# YSb (rock salt): choosing the share of Sb replaced by P to obtain a given longitudinal speed of sound

At what share of Sb replaced by P does the longitudinal speed of sound of YSb (rock salt) come to 4.46 km/s, within a tolerance of 0.07 km/s? This is settled by calculations at the PET-OMAD-S level in UPET 0.3.1. Calculations are, however, available only at 0, 25, 50, 75 and 100 %, so the answer must be drawn from these settings alone.

We begin at 100 %, which gives 6.13 km/s.

75 % is taken next, because the first run, made at the outermost setting, returned a value that was too high and so left only one direction open. The value at 75 % is 5.62 km/s.

Taking the last two results to lie on a straight line gives an estimate of about 18 %, and the run is made at the nearest available setting, 25 %. It gives 4.49 km/s.

This agrees with the target of 4.46 km/s to within the tolerance, and the search ends after three runs.

For reference, every run is gathered in the following table, arranged in the order in which it was made.

| share replaced (%) | longitudinal speed of sound (km/s) |
|---|---|
| 100 | 6.13 |
| 75 | 5.62 |
| 25 | 4.49 |